The aim is to locate the share of N replaced by C for which HfN (rock salt) has a volume per atom of 11.78 Å³, accurate to 0.05 Å³, and unnamed-code calculations at the r2SCAN level serve this purpose. Because runs can be performed only at 0, 25, 50, 75 and 100 %, the discussion that follows is confined to these settings.

Starting at 0 %, one obtains 11.59 Å³. A value that is too low at the very end of the range leaves only the settings on one side to be tried, and the search accordingly moved to 25 %, where the result was 11.80 Å³. As this result falls within the tolerance around the target of 11.78 Å³, the search stopped at this point. An interpolation between the runs places the exact value of 11.78 Å³ at about 22.6 %.